This search covers 9 crystals that contain selenium. The aim is a minimum direct gap of 1.632 eV, with a tolerance of 0.070 eV, and the minimum direct gap is computed with WC in SIESTA 5.4.2 for one candidate at a time. The crystal structures were relaxed beforehand with PBE, a different method from the one used for these values. The mean atomic mass is already known for each candidate and is listed in the table below.

\begin{tabular}{lr}
\hline
candidate & mean atomic mass (u) \\
\hline
Ga2SeS (Pmn2\_1) & 63 \\
Mg3HgSeS3 (P3m1) & 56 \\
Al2SeS (Pmn2\_1) & 41 \\
SrPSe3 (P2\_1/c) & 71 \\
SiSe2 (I-42d) & 62 \\
Pb2SeS (P4/mmm) & 131 \\
SnPb4Se5 (I4/mmm) & 134 \\
In2SeS (Pmn2\_1) & 85 \\
PdSeS (Pca2\_1) & 72 \\
\hline
\end{tabular}

Earlier results for crystals that contain selenium show that those with a higher mean atomic mass mostly have a smaller minimum direct gap. We use this to guide the choice of candidates. For the first candidate, Pb2SeS, the result is 0.367 eV. The target lies higher, so we went to a crystal with a lower mean atomic mass: PdSeS, at 72 u, which gives 1.041 eV. Since the value is too low, we picked Al2SeS, which has a lower mean atomic mass of 41 u. The result is 1.684 eV. This is within the tolerance, so this crystal is the one sought.